**Matching a set volume per atom within crystals that contain titanium**

Question: which of 12 crystals that contain titanium has a volume per atom of 16.16 Å³, within 0.40 Å³? We calculate the volume per atom with PBEsol+D3(BJ)+ATM in GPAW, one candidate at a time.

Known beforehand, the mean atomic mass of the candidates:

<table>
<tr><th>candidate</th><th>structure</th><th>mean atomic mass (u)</th></tr>
<tr><td>TiAl3</td><td>Pmm2</td><td>32.2</td></tr>
<tr><td>TiC</td><td>rock salt</td><td>29.9</td></tr>
<tr><td>TiTe2</td><td>CdI2 type</td><td>101.0</td></tr>
<tr><td>TiPt3</td><td>Cu3Au type</td><td>158.3</td></tr>
<tr><td>TiNb</td><td>Cmmm</td><td>70.4</td></tr>
<tr><td>TiAl3</td><td>Cu3Au type</td><td>32.2</td></tr>
<tr><td>TiRh</td><td>CsCl type</td><td>75.4</td></tr>
<tr><td>TiNi</td><td>CsCl type</td><td>53.3</td></tr>
<tr><td>Ti3Ta</td><td>Fm-3m</td><td>81.1</td></tr>
<tr><td>BaTiO3</td><td>P4mm</td><td>46.6</td></tr>
<tr><td>Ti3Si</td><td>Fm-3m</td><td>42.9</td></tr>
<tr><td>TiTeSe</td><td>P3m1</td><td>84.8</td></tr>
</table>

The choice is guided by earlier results for crystals that contain titanium, in which a higher mean atomic mass mostly meant a larger volume per atom. We start with TiTeSe, which gives 21.45 Å³. Above target. Next is TiAl3 (Cu3Au type), with a lower mean atomic mass of 32.2 u. Result: 14.89 Å³. Linear estimate from the last two results: a mean atomic mass of about 42.4 u. The closest remaining candidate is Ti3Si (42.9 u). Result: 14.44 Å³. That is further off, although the mean atomic mass of Ti3Si pointed the other way. So the mean atomic mass is only a guide. The search continues. Since that is too low, we pick a crystal with a higher mean atomic mass, namely TiNi at 53.3 u. It gives 12.77 Å³. TiNi went the wrong way, against the rule of thumb. The mean atomic mass does not decide everything. We continue. Since that is too low, we pick a crystal with a higher mean atomic mass, namely Ti3Ta at 81.1 u. It gives 16.07 Å³. This is the crystal that was sought, with a value matching 16.16 Å³.